### A target band gap among crystals of three elements

The question is which of 15 crystals of three elements has a band gap of 3.683 eV, to within 0.100 eV. Candidates are calculated one after the other with PBE+U in GPAW. The geometries used here come from an earlier relaxation with PBE. The mean atomic mass is already known for every candidate. The table below lists it.

```
candidate  structure  mean atomic mass (u)
YNbO4         I4_1md                  41.0
Co2CuO4       spinel                  35.1
Cu3SnO         P-4m2                  65.1
VWO4           I-4m2                  49.8
CaBe3O4         Amm2                  16.4
Fe2CoO4       spinel                  33.5
Mn3TeO6          R-3                  38.8
Cd3HgO4        Pm-3m                  75.2
Cd2As2O7        C2/m                  44.2
NbVO4         I4_1md                  34.6
Li3SbO4       Pmn2_1                  25.8
CuIrO3          R-3c                  60.8
AlCuO2          R-3m                  30.6
FeCo3Se8         R-3                  72.0
AlCuO2          P4mm                  30.6
```

Earlier results for crystals of three elements show that the mean atomic mass and the band gap mostly move in opposite directions. This trend guides the choice of candidates.

1. The first candidate is Cu3SnO. Its band gap comes out as 0.000 eV.
2. Too low a value calls for a lower mean atomic mass. The candidate CaBe3O4, with 16.4 u, is calculated next and gives 3.720 eV.

This is the crystal that was looked for. No further candidate needs to be examined.